**Finding the pressure that gives S (R-3) a target volume per atom**

For S (R-3), the pressure is varied until the volume per atom comes to 23.151 Å³ within 0.200 Å³. Runs use VASP 6.6.1 with HSE06+D3. Runs are possible only at 0, 0.5, 1 and 2 GPa.

At 0 GPa, the first calculation gives 26.029 Å³. So far the value is too high. Given that pressure lowers the volume per atom, 0.5 GPa is run next and produces 24.330 Å³. The linear estimate from the last two runs is about 0.85 GPa. The next run uses the nearest available setting, 1 GPa, and gives 23.205 Å³. This meets the target 23.151 Å³ within the tolerance. The search ends here, after three runs.

All runs from the steps above are collected here in the order of execution.

| pressure (GPa) | volume per atom (Å³) |
|---|---|
| 0 | 26.029 |
| 0.5 | 24.330 |
| 1 | 23.205 |